### Searching crystals that contain silicon for a given density

Among 16 crystals that contain silicon, which one has a density of 7.93 g/cm³ to within 0.30 g/cm³? I find out by calculating candidates one by one with LDA, in Quantum ESPRESSO.

I list the candidates with their mean atomic mass, which is known in advance.

```
candidate      structure  mean atomic mass (u)
NbCoSi      half-Heusler                 59.97
WSiC2                 Pm                 58.99
W2MoSiGe5             C2                 94.98
HfSiSnO6              P2                 46.81
LaNi2Si2          I4/mmm                 62.49
TiSi2           fluorite                 34.68
SiGeSn2O8          I-4m2                 38.84
MnCoSi              Pnma                 47.32
ZrTaSi2           P4/mmm                 82.09
Ni4Si5Ge3          P-43m                 49.42
SiGeN2O             P2_1                 28.95
TiWSi4              F222                 57.34
Si2Ge3SnN8            Pm                 36.06
HfSiO4                C2                 45.10
TaSiC2             P-4m2                 58.26
Ir2SiGe          Heusler                121.29
```

Earlier results for crystals that contain silicon show that those with a higher mean atomic mass mostly have a higher density, and I use this to guide the choice.

Si2Ge3SnN8 comes first and gives 4.99 g/cm³. The result stays under the target, so the next candidate should have a higher mean atomic mass. For WSiC2, with 58.99 u, I get 8.67 g/cm³. From the last two results, a straight line points to a mean atomic mass of about 54.38 u. I take TiWSi4, whose mean atomic mass of 57.34 u is the closest remaining, and get 7.17 g/cm³. Too low. I therefore pick TaSiC2, whose mean atomic mass is higher at 58.26 u, and obtain 8.15 g/cm³. The search is complete after four runs, since this is the crystal sought.